Which of 14 crystals that contain tellurium has a volume per atom of 19.01 Å³, within 0.70 Å³? To find out, we calculate the volume per atom for one candidate after another with PBE+U in VASP 6.6.1. The following table lists the mean atomic mass of all candidates, which is already available.

<table>
<tr><th>candidate</th><th>structure</th><th>mean atomic mass (u)</th></tr>
<tr><td>Gd6Rh4Te15</td><td>C2/m</td><td>131</td></tr>
<tr><td>SmCrTeO6</td><td>P-31c</td><td>47</td></tr>
<tr><td>K2CoTe2O6</td><td>C2/m</td><td>44</td></tr>
<tr><td>Mn2TeO6</td><td>P4_2/mnm</td><td>37</td></tr>
<tr><td>MgMnTe2</td><td>P-4m2</td><td>84</td></tr>
<tr><td>GdCrTeO6</td><td>P-31c</td><td>48</td></tr>
<tr><td>Zn2TeS</td><td>R3m</td><td>73</td></tr>
<tr><td>Li4MnTeO6</td><td>C2</td><td>26</td></tr>
<tr><td>CsFeTe2O6</td><td>P6_3mc</td><td>54</td></tr>
<tr><td>V2TeO6</td><td>P4_2/mnm</td><td>36</td></tr>
<tr><td>Li4NiTeO6</td><td>C2</td><td>26</td></tr>
<tr><td>Ti4TeS3</td><td>P-6m2</td><td>52</td></tr>
<tr><td>VTeO3F</td><td>P2_1/m</td><td>41</td></tr>
<tr><td>Ni2Te2O9</td><td>Fdd2</td><td>40</td></tr>
</table>

To pick candidates, we rely on what earlier results for crystals that contain tellurium show: those with a higher mean atomic mass mostly also have a larger volume per atom. For Ni2Te2O9, the first candidate, the calculation yields 12.75 Å³. Below target. A candidate with a higher mean atomic mass is taken: CsFeTe2O6, mean atomic mass = 54 u, giving 19.20 Å³. That does it: CsFeTe2O6 comes out at 19.20 Å³, within the tolerance of the target, after two runs altogether.